### The volume per atom of crystals that contain lutetium: a search for a target value

Among 11 crystals that contain lutetium, we look for a volume per atom of 20.1 Å³. Anything within 0.4 Å³ will do. The volume per atom comes from SevenNet-l3i5 calculations in SevenNet 0.13.0, done for one candidate after another.

We already know the mean atomic mass for every candidate. Here it is:

```
candidate   structure  mean atomic mass (u)
Lu2MgTiO6      P4/mmm                  51.8
LuZrAu4          C2/m                 175.7
Lu4Zn2CuIr       R-3m                 135.8
LaLu2YO6           Pm                  67.4
CeLuMgGe2        Cmmm                  96.9
LaLuY2O6           Pm                  58.8
LuZrAuPt3          Cm                 174.7
LuAlO3         I4/mcm                  50.0
LuNbSi2O8       I-4m2                  37.7
LaLuGa2O6       I-42m                  54.9
La3LuCl4O4       I4mm                  66.5
```

For crystals that contain lutetium, past results show a trend. When the mean atomic mass is higher, the volume per atom is mostly larger as well. We let this guide the search.

1. Our first calculation is for LaLuGa2O6. It gives 11.5 Å³.
2. To bring the value up, the next candidate has a higher mean atomic mass: Lu4Zn2CuIr (135.8 u). The result is 20.2 Å³.

This crystal is the one we were looking for.